### Candidates for a target Fermi velocity among crystals that contain phosphorus

Target: a Fermi velocity of 3.494 ×10⁵ m/s, within 0.200 ×10⁵ m/s, among 9 crystals that contain phosphorus. Each candidate is calculated separately with TPSS in Quantum ESPRESSO. The calculations used structures previously relaxed with r2SCAN.

Candidates and their known mean atomic mass:

| candidate | structure | mean atomic mass (u) |
|---|---|---|
| WP | zinc blende | 107 |
| TaP | rock salt | 106 |
| BP | rock salt | 21 |
| WP | WC type | 107 |
| BP | NiAs type | 21 |
| WP | rock salt | 107 |
| BP | WC type | 21 |
| WP | NiAs type | 107 |
| MoP | NiAs type | 63 |

Trend for crystals that contain phosphorus from earlier results: higher mean atomic mass, mostly lower Fermi velocity. The search follows this trend. The search begins with BP (NiAs type), for which the calculated Fermi velocity is 10.588 ×10⁵ m/s. This is too high, so a crystal with a higher mean atomic mass is next: WP (zinc blende), with a mean atomic mass of 107 u. It gives 3.512 ×10⁵ m/s. This meets the target within the tolerance, and the search among the crystals ends here.